For CaLiP (P-62m), the task is to find the biaxial strain in the (0001) plane at which the mean nearest-neighbour distance comes to 2.748 Å, give or take 0.002 Å. The runs were done with PBEsol in VASP 6.6.1. Since the calculations can only be done at -1, 0, +1 and +2 %, the question really comes down to which of these settings gets closest.

I started at 0 %, which gives 2.738 Å.

The current result is too low, and stretching a crystal usually moves its atoms apart. Putting those two together, the next setting to try was +2 %. It gave 2.758 Å.

A linear estimate from the last two runs suggests +1.0 %. I ran the nearest available setting, +1 %, and got 2.748 Å.

Since this is within the tolerance, the search is finished, with three runs in total.

If it helps, this table lists each run from the first to the last.

```json
[
  {"strain (%)": 0, "mean nearest-neighbour distance (Å)": 2.738},
  {"strain (%)": 2, "mean nearest-neighbour distance (Å)": 2.758},
  {"strain (%)": 1, "mean nearest-neighbour distance (Å)": 2.748}
]
```